In this exercise we ask at which share of Ge replaced by C the lattice parameter c of Si5Ge3 (Amm2) reaches 10.132 Å, within 0.080 Å. We answer the question with PBEsol calculations in GPAW 26.7.0. The set of possible settings is fixed: runs can be made at 0, 33.3, 66.7 and 100 %, but not at any other value.

We begin with a run at 0 %, which gives 11.052 Å. Since the first run already sat at an end of the range and came out too high, the search can only move the other way. 66.7 % gives 10.168 Å. Since the value now falls within the tolerance, no further runs are needed, and the search finishes after two runs.